**Search for the biaxial strain in the (001) plane that yields a target strain normal to the plane in YSc4N5 (C2/m)**

For YSc4N5 (C2/m), the biaxial strain in the (001) plane yielding a strain normal to the plane of 0.5 % to within 0.1 % is sought. PBEsol calculations with Quantum ESPRESSO are used for this purpose. Only the settings -2, -1, +1 and +2 % were accessible to the calculations.

An initial run at +2 % yields -1.0 %.

The current value was too low. Given that a crystal that is stretched in a plane usually gets thinner across it, a run at -1 % was carried out, and 0.5 % was found.

This result is within the tolerance, so the search was concluded.